ZnS (P6_3mc): search over pressure for a target maximum zone-centre phonon frequency without LO shift

Goal: a maximum zone-centre phonon frequency without LO shift of 337.52 cm⁻¹ for ZnS (P6_3mc), within 1.00 cm⁻¹, by tuning the pressure. Calculations: PBEsol in the unnamed code. I can only run the calculations at 0, 1.5, 3 and 4.5 GPa.

I started at 1.5 GPa and got 345.77 cm⁻¹. The value is above the target. To find out which way to move, I ran 4.5 GPa, which gives 361.35 cm⁻¹.

By a straight line through the last two results, the target lies at about -0.1 GPa. I ran the nearest setting, 0 GPa, and got 338.21 cm⁻¹. This is within tolerance, so the search ends after three runs.